We want to find, among 11 crystals that contain boron, one with an elastic constant C13 of 93.43 GPa, give or take 3.00 GPa. Candidates are calculated one after another with PET-MAD-S 1.6 in UPET 0.3.1.

From previous calculations, the formation energy of each candidate is as follows.

| candidate | formation energy (eV/atom) |
|---|---|
| YB2C2 (P4/mbm) | -0.59 |
| InBSb2 (P3m1) | 0.34 |
| GaBBi2 (P3m1) | 0.51 |
| Al2GaBAs4 (P3m1) | -0.28 |
| GaBP2 (P-4m2) | -0.29 |
| Ga2BP3 (P3m1) | -0.29 |
| ScRuB (P-62m) | -0.65 |
| B5P2N3 (R3m) | -0.52 |
| BSbAsP (R3m) | 0.03 |
| InBSbP (R3m) | 0.01 |
| AlB4As2P3 (R3m) | -0.23 |

Previous results for crystals that contain boron point to a trend: a higher formation energy mostly comes with a lower elastic constant C13. The search follows this trend.

We start with Ga2BP3, which gives 44.82 GPa.

Too low, then, so we look for a lower formation energy and pick ScRuB (-0.65 eV/atom). The result is 93.36 GPa.

This crystal is the one sought, which ends the search after two runs.